The aim is to find the biaxial strain in the (001) plane at which Nb3V2N5 (I4/mmm) has a mean nearest-neighbour distance of 2.127 Å, within 0.001 Å. Each run is a PET-OMat-S calculation in UPET. A run can be set up at -1.5, -1, -0.5 and 0 %, but not at any other setting.

The first setting is 0 %, and it gives 2.131 Å.

So far the result is too high. It is known that stretching a crystal usually moves its atoms apart. This points to −0.5 % as the next setting, which gives 2.127 Å. That lies within the tolerance around the target of 2.127 Å. The search stops here.